RbIn2AgBr8 (P-1): finding the pressure that gives the wanted density

Goal for RbIn2AgBr8 (P-1): find the pressure that gives a density of 5.47 g/cm³, to within 0.04 g/cm³. Runs are done in VASP 6.6.1 at the PBEsol level. The available settings are 0, 1, 2 and 4 GPa, and no others can be run.

Run 1, at 0 GPa, yields 4.77 g/cm³. Pressure raises the density. With the value too low, that points to 2 GPa as the next setting. Result: 5.19 g/cm³.

Straight-line estimate: 3.3 GPa. The run at 4 GPa, nearest to it, yields 5.47 g/cm³. This meets the target of 5.47 g/cm³. Search ends.